We have 14 crystals that contain scandium. We look for one with a maximum zone-centre phonon frequency without LO shift of 299.1 cm⁻¹, within 20.0 cm⁻¹. Each candidate is calculated separately with PET-OMAD-S, using UPET. We already know the bulk modulus of every candidate from earlier calculations. The values are as follows.

| candidate | structure | bulk modulus (GPa) |
|---|---|---|
| YSc4N5 | Immm | 192.7 |
| YSc4InN6 | Cm | 186.4 |
| NaScPd2 | P4/mmm | 48.6 |
| ScHfTi2Si4 | Pm | 133.6 |
| ScWO4 | Cmmm | 208.3 |
| Sc4In3N7 | R3m | 188.4 |
| Li2ScTaSe4 | P2/m | 55.5 |
| Sc3PbB | Pm-3m | 79.9 |
| ScGaInN3 | P3m1 | 194.0 |
| ScAl2B5P8 | Cm | 100.0 |
| YSc2In2N5 | R-3m | 178.2 |
| Sc6InB2Sb | P4/mmm | 81.5 |
| MgScSe2I | I-4m2 | 42.4 |
| NaScZn4N4 | P2/m | 126.2 |

For crystals that contain scandium, earlier results link the two properties: a higher bulk modulus mostly comes with a higher maximum zone-centre phonon frequency without LO shift. This tells us which candidate to try.

The search begins with YSc4InN6, which gives 627.1 cm⁻¹.

The value is above the target. The next candidate should have a lower bulk modulus. We take Li2ScTaSe4, whose bulk modulus is 55.5 GPa. The result is 335.0 cm⁻¹.

This is too high. So we pick a crystal with a lower bulk modulus: MgScSe2I, with 42.4 GPa. It gives 301.9 cm⁻¹.

This crystal is the one we were looking for.